# Adjusting share of As replaced by P to reach a target lattice parameter a in GaAlAs2 (P-4m2)

This search looks for the share of As replaced by P that brings the lattice parameter a of GaAlAs2 (P-4m2) to 3.987 Å within 0.004 Å. All runs use GFN1-xTB in tblite 0.8.0. At present, the calculations can be carried out at 0, 25, 50 and 75 % only.

The first run, at 50 %, gives 3.980 Å. Since the value is too low and a single run gives no direction, 0 % is tried next, with a result of 4.018 Å.

The results at 0 % and 50 % lie on either side of the target. A run at 25 %, between them, gives 3.998 Å. The search ends without a setting that meets the tolerance. Results for the neighbouring settings 25 % and 50 % bracket 3.987 Å, yet both miss it. Closest is 50 %, with 3.980 Å, and linear interpolation places the target near 40 %.